# Pt4Se5S3 (P3m1): search over biaxial strain in the (0001) plane for a target in-plane stress

Question for this entry: at which biaxial strain in the (0001) plane does the in-plane stress of Pt4Se5S3 (P3m1) come to 3.526 GPa (within 0.400 GPa)? I answer it with r2SCAN+D3(BJ) runs in VASP. The settings open to me are -2.4, -1.2, +1.2 and +2.4 %, and nothing else.

At +2.4 % the result is 4.298 GPa. So far the result is too high. I know that more stretching needs more tensile stress, so the next setting to try was +1.2 %. It gave 2.177 GPa. I found no setting that works. Between the adjacent settings +1.2 % and +2.4 % the result passes through 3.526 GPa, but neither run is within tolerance. The nearer one is +2.4 % at 4.298 GPa. Drawing a straight line between the two results, I would expect the target at roughly +2.0 %.